**The biaxial strain in the (0001) plane required for a given band gap of WMoSeS3 (P3m1)**

Calculations with LDA in GPAW are used to find the biaxial strain in the (0001) plane at which the band gap of WMoSeS3 (P3m1) comes to 0.39 eV, allowing a deviation of 0.02 eV. The available settings are restricted to -1.6, -0.8, 0, +0.8 and +1.6 %, and no intermediate values can be computed.

Starting at 0 %, one obtains 0.68 eV. As the result is too high and its dependence on the setting is not yet known, a second run is carried out at +0.8 %. The value obtained is 0.56 eV. On a linear estimate from the preceding two runs, the target should be met near +1.93 %. The next run is at +1.6 %, the nearest setting available, and gives 0.40 eV. The deviation from the target is within the tolerance, and the search ends here.